The aim is to find, among 8 crystals that contain carbon, one with a minimum direct gap of 2.9 eV ± 0.1 eV. Candidates are calculated one by one with PBEsol in GPAW. All structures had first been relaxed using r2SCAN. The candidates and their known mean atomic mass are listed here.

| candidate | structure | mean atomic mass (u) |
|---|---|---|
| Cs2PtC2 | P-3m1 | 97.0 |
| CaC2 | I4/mmm | 21.4 |
| Hf3Si5C8 | P-4 | 48.2 |
| MgAl2C2 | P-3m1 | 20.5 |
| CaAl2C2 | P-3m1 | 23.6 |
| BeAl2C2 | P-3m1 | 17.4 |
| KCaCO3F | P-6m2 | 22.6 |
| SnH5CI3N2 | Amm2 | 45.4 |

Among crystals that contain carbon, earlier results link a higher mean atomic mass to a smaller minimum direct gap in most cases. We use this to choose.

The search begins with Hf3Si5C8. The calculated minimum direct gap is 0.4 eV. This is too low. A crystal with a lower mean atomic mass is next: BeAl2C2, with 17.4 u. It gives 3.0 eV. This is the crystal sought. The search ends after two runs.